For 12 crystals that contain magnesium, the formation energy is calculated with MACE-MPA-0 in MACE 0.3.16, candidate by candidate, until one reaches -1.6607 eV/atom within 0.0700 eV/atom.

Earlier calculations provide the volume per atom for the candidates as follows.

| candidate | structure | volume per atom (Å³) |
|---|---|---|
| Mg3ZnSe4 | C2/m | 20.5 |
| MgGeAsP | I2_12_12_1 | 23.8 |
| Mg3Cd4O7 | R3m | 14.9 |
| MgSnO3 | I4/mcm | 12.2 |
| MgGeSbAs | P1 | 28.8 |
| RbMg4As2P | P4/mmm | 25.5 |
| MgZn4S5 | I-4 | 20.8 |
| MgZnCd2O4 | P3m1 | 14.6 |
| MgAu2GeS4 | I-42m | 22.6 |
| Mg5Ga2In | C222 | 21.5 |
| Mg2ZnCdSe4 | Cm | 27.0 |
| Mg7MnAs4 | P-42m | 22.7 |

In crystals that contain magnesium, the formation energy is mostly higher when the volume per atom is larger, as earlier results show. The search uses this trend to pick candidates.

1. For MgGeAsP, the first candidate, the result is -0.2880 eV/atom.
2. Since the value is above the target, a crystal with a smaller volume per atom is chosen next. This is MgSnO3, at 12.2 Å³, and it gives -1.8970 eV/atom.
3. From the last two results, a linear estimate puts the target at about 13.9 Å³ in volume per atom. Among those left, MgZnCd2O4 is nearest at 14.6 Å³, and its result is -1.6197 eV/atom.

The result is close enough to the target, and the search stops at this crystal.